Which pressure gives the target lattice parameter c for AlP (wurtzite)

I searched for the pressure that gave AlP (wurtzite) a lattice parameter c of 6.3599 Å within 0.0050 Å, calculating each setting with GFN1-xTB in tblite 0.8.0. I was limited to runs at 0, 1, 2, 3 and 4 GPa, so no intermediate settings were tried.

The starting point was 0 GPa, and the run there gave 6.4444 Å.
With the result too high, I used the fact that pressure usually shortens the lattice parameters to pick the side of the next step. 2 GPa gave 6.3870 Å.
The last two runs, joined by a straight line, pointed to about 2.9 GPa. The closest setting I could use was 3 GPa, and it gave 6.3616 Å.
That was within the tolerance of the target, so the search stopped there.